The task is to find which of 11 crystals of four elements has a volume per atom of 17.128 Å³, within 0.800 Å³. We calculate the volume per atom one candidate at a time with N12 in VASP. We have the mean atomic mass for all candidates in advance, as listed here.

| candidate | structure | mean atomic mass (u) |
|---|---|---|
| Mg2ZnCdO4 | R-3m | 36 |
| AlAgSiS4 | I-4 | 42 |
| Sc3Al3Ga2Pt | P-62m | 61 |
| CdSnPbS3 | P3m1 | 89 |
| Hf2Co4SiGe3 | Amm2 | 84 |
| Ga2In2Bi3As | Pmm2 | 134 |
| NiCuPdSn | Pmmm | 87 |
| Ba2LiRuO6 | Fm-3m | 48 |
| Ca2InAgSe4 | I-42m | 77 |
| Zr2GeSnO8 | I-4 | 42 |
| Co3IrSi3Ge | R3 | 66 |

Within crystals of four elements, a higher mean atomic mass mostly means a larger volume per atom, as earlier results show. This trend steers the selection. First, Mg2ZnCdO4 yields 10.150 Å³. The value undershoots, so we select Sc3Al3Ga2Pt, whose mean atomic mass of 61 u is higher. This gives 17.211 Å³. That result matches the target within the tolerance, and this crystal is the one the search looks for.